At which biaxial strain in the (001) plane does the density of CoNiSi4 (C2/m) reach 5.01 g/cm³, within 0.01 g/cm³? Calculations with LDA in CP2K answer this. We can compute results at 0, +1, +2 and +3 %, and at no other setting.

The search begins at 0 %, with a result of 5.17 g/cm³. A value that is too high calls for a change of setting. Since stretching a crystal usually lowers its density, the change went toward +1 %. This gave 5.11 g/cm³. The last two runs define a straight line. It meets the target near +2.7 %. The nearest setting we can use is +3 %, which gives 5.01 g/cm³. This matches the target within the tolerance, so the search ends after three runs.